### Finding the share of Mg replaced by Zn that gives MgF2 (P4_2/mnm) the wanted volume per atom

Goal: find the share of Mg replaced by Zn at which MgF2 (P4_2/mnm) has a volume per atom of 11.54 Å³, give or take 0.05 Å³. Method: SevenNet-l3i5+D3(BJ) in SevenNet. Calculations were possible at 0, 25, 50, 75 and 100 %, and at no other settings.

First run at 75 %: 11.76 Å³.
Above target. To see which way to go, the next run is at 100 %, with 12.00 Å³.
The last two runs, joined by a straight line, hit the target at roughly 52 %. 50 % is the nearest setting I can use, and it gives 11.53 Å³.
That meets the target of 11.54 Å³ within the tolerance. The search is finished.